The biaxial strain in the (001) plane is sought at which ScFeRh (Imma) has a mean nearest-neighbour distance of 2.561 Å, within 0.003 Å, using calculations with PET-OMat-S in UPET. Calculations are available only at -3, -1.5, 0, +1.5 and +3 %.

A first calculation at +3 % gives 2.628 Å.

It is known that stretching a crystal usually moves its atoms apart. As the current value is too high, the next run uses +1.5 % and gives 2.623 Å.

The target lies further on, and the run at 0 % yields 2.614 Å.

Since the last step fell short in the right direction, the next run goes on to -1.5 % and gives 2.589 Å.

By a linear estimate from the last two runs, the target lies at about -3.2 %. The nearest setting, -3 %, yields 2.561 Å.

The result meets the target of 2.561 Å within the tolerance, so the search stops here.